Using HISS in the unnamed plane-wave code, I calculate the effective hole mass of 12 crystals of four elements one at a time until one reaches 1.027 mₑ within 0.030 mₑ. The geometries come from a prior relaxation carried out with HSE06.

From earlier calculations I already have the band gap for every candidate:

```
candidate,band gap (eV)
Al2Ga3SbP4 (R3m),0.87
Cd2SiSnP4 (I-4),2.39
Zn2GaNO2 (Cmc2_1),3.45
Mg2CdHgTe4 (P3m1),1.62
LaLu3Al4O12 (Im-3m),5.53
Al3AgAs2Te2 (P-4m2),1.82
Ag2GeTeS2 (Imm2),1.39
Al3AgP2Te2 (P-4m2),1.49
La2MgHfO6 (R-3),7.18
Y2ZnNiO6 (R-3),3.24
ZnInAsSe (R3m),1.30
ZnAlPS (R3m),3.37
```

Earlier results for crystals of four elements show that those with a larger band gap mostly have a larger effective hole mass. I use this to choose the next candidate.

My first run is for Al3AgP2Te2, and the result is 0.598 mₑ.

The result is below the target. Next is Zn2GaNO2, with a larger band gap of 3.45 eV, which gives 0.714 mₑ.

Too low, so I move to a larger band gap and pick LaLu3Al4O12 (5.53 eV). The result is 0.756 mₑ.

That is too low, so I take a crystal with a larger band gap next: La2MgHfO6, whose band gap is 7.18 eV. It gives 1.032 mₑ.

That matches the target of 1.027 mₑ within the tolerance, and I stop after four runs.